### The Fermi velocity of InAg3 (Cu3Au type) as a function of strain along [111] under uniaxial stress: search for the target value

For InAg3 (Cu3Au type), the strain along [111] under uniaxial stress giving a Fermi velocity of 12.7 ×10⁵ m/s within 0.1 ×10⁵ m/s is located with r2SCAN calculations in GPAW. Results can be obtained at 0, +1.2, +2.4 and +3.6 % and at no intermediate or additional settings.

The calculation at 0 % yields 13.1 ×10⁵ m/s. The opening run at the outermost setting gave too high a value. The search was accordingly continued on the only side left, with +2.4 %, for which 12.9 ×10⁵ m/s was obtained. Not far enough yet. The next run is made further on, at +3.6 %, and gives 12.7 ×10⁵ m/s. The target of 12.7 ×10⁵ m/s is thus met within the tolerance, and the search is concluded after three runs.